This search covers 17 crystals of space group C2/m. We seek a maximum zone-centre phonon frequency without LO shift of 1196.7 cm⁻¹ within 30.0 cm⁻¹. Each candidate is calculated in turn with SevenNet-l3i5 in SevenNet 0.13.0. The table lists the mean nearest-neighbour distance of each candidate, taken from earlier calculations.

| candidate | mean nearest-neighbour distance (Å) |
|---|---|
| La3Se4Br | 2.9165 |
| Fe2Ni5 | 2.4703 |
| LuYNi4Si4 | 2.4358 |
| SiGePb2O8 | 1.8841 |
| NaAu7O4 | 2.0525 |
| Y6ScGaN8 | 2.3707 |
| EuGaO3 | 1.9966 |
| Ga2Si2O7 | 1.6920 |
| Mg2Sn3O5 | 2.0875 |
| LiAu7O4 | 1.9853 |
| K8NbGaO8 | 2.2348 |
| CoPd2Rh | 2.6831 |
| Sn5SeS4 | 2.9199 |
| Sr2PtSO6 | 1.9033 |
| HfGa6W | 2.6995 |
| Y4SiO8 | 2.0471 |
| Ca2Ge3O8 | 1.9655 |

The choice follows a trend from earlier results for crystals of space group C2/m: where the mean nearest-neighbour distance is larger, the maximum zone-centre phonon frequency without LO shift is mostly lower.

The first candidate is Y6ScGaN8. Its maximum zone-centre phonon frequency without LO shift comes out at 577.7 cm⁻¹. Below the target, the search moves to a smaller mean nearest-neighbour distance and takes Ga2Si2O7 (1.6920 Å). This gives 1191.5 cm⁻¹. The result for Ga2Si2O7 is 1191.5 cm⁻¹, within the tolerance. The search needed two runs.